The task was to find which of 14 crystals that contain cadmium had a band gap of 3.8 eV, within 0.1 eV. The band gap was calculated with HSE06 in VASP for one candidate at a time. Before these calculations, the structures were relaxed with PBEsol. The following table lists the mean atomic mass, already known for each candidate.

```
candidate,mean atomic mass (u)
Zn2CdS3 (P3m1),56.6
CdSn4Te5 (I4),122.5
Sc2CdS4 (spinel),47.2
Cd2TeS (P6_3mc),96.1
Sc2AlGaCd2O8 (Pm),38.5
MgSc4CdS8 (F-43m),40.9
Zn3CdHg4Te8 (Cm),133.2
Cd6TeSe4S (P3m1),95.8
Mg4CdS5 (I-4m2),37.0
ZnCd2Br4F2 (I4/mmm),72.0
Zn3CdSe4O12 (P-1),40.8
ZnCd4Te5 (R3m),115.3
TiCdP2 (R3m),55.6
CdPbTeSe (R3m),131.5
```

The choice of the next candidate followed earlier results for crystals that contain cadmium, in which a higher mean atomic mass was mostly accompanied by a smaller band gap.

1. We started with TiCdP2, which gave 0.8 eV.
2. The result was below the target, and we moved to a lower mean atomic mass with Mg4CdS5 (37.0 u), which gave 3.8 eV.

With this result close enough to 3.8 eV, the search among the crystals was complete.